Out of 11 crystals of space group Imm2, the goal is one with a formation energy of -0.3917 eV/atom, within 0.0600 eV/atom. Candidates are calculated one after another with PBE in VASP 6.6.1.

From earlier calculations we already know the mean nearest-neighbour distance of each candidate:

| candidate | mean nearest-neighbour distance (Å) |
|---|---|
| ZnCdSnO3 | 2.149 |
| CoNiPtSi6 | 2.348 |
| GeSn3C2 | 2.224 |
| YZrFe2Co2 | 2.613 |
| Si3GeSn2 | 2.529 |
| MgCo2O3 | 1.966 |
| BaZrSi2Ge2 | 2.624 |
| Zn2SnO3 | 2.059 |
| Zr2HfCN2 | 2.293 |
| Ti2W2CN | 2.053 |
| TaWN2 | 2.206 |

For crystals of space group Imm2, previous results suggest that the mean nearest-neighbour distance and the formation energy tend to rise together. So a candidate with a larger mean nearest-neighbour distance is likely to have a higher formation energy as well.

I started with YZrFe2Co2, which gives -0.2040 eV/atom.

The result is above the target, so I moved to a crystal with a smaller mean nearest-neighbour distance, namely Si3GeSn2 (2.529 Å). That gives 0.1297 eV/atom.

Contrary to the rule of thumb, Si3GeSn2 ends up further from the target, so other things besides the mean nearest-neighbour distance matter. We are above the target, so I chose Zr2HfCN2, which has a smaller mean nearest-neighbour distance (2.293 Å). The calculation gives -1.5413 eV/atom.

The result is below the target, so I moved to a crystal with a larger mean nearest-neighbour distance, namely CoNiPtSi6 (2.348 Å). That gives -0.4320 eV/atom.

So this crystal is the one, found after four runs.